The aim is to find the strain along [1-100] under uniaxial stress at which the volume per atom of Ag2F (CdI2 type) reaches 14.42 Å³, within 0.01 Å³. This is determined by a series of PBEsol calculations in the unnamed plane-wave code. Within this study, a crystal can be evaluated at -1, 0, +1 and +2 % only.

The search begins at 0 %, where the result is 14.37 Å³. The result up to this point is too low. Given that stretching a crystal usually gives it more volume, the setting +2 % is examined next. It gives 14.47 Å³. A straight line through the last two results reaches the target at about +1.0 %. The nearest available setting, +1 %, gives 14.42 Å³. The result lies within the tolerance, so the search is concluded.